For InCu2Sb (P-6m2), the thickness of a film with (11-20) faces giving a mean nearest-neighbour distance of 2.568 Å, to within 0.001 Å, was sought through a series of calculations with r2SCAN+rVV10 in the unnamed plane-wave code. The runs were restricted to the following settings: 6.3, 8.4, 10.5 and 12.6 Å.

The search began at 8.4 Å, where the calculation gave 2.564 Å.

With the result too low and no direction yet known, the next run was placed at 12.6 Å. It gave 2.568 Å.

This was within the tolerance, and the search ended.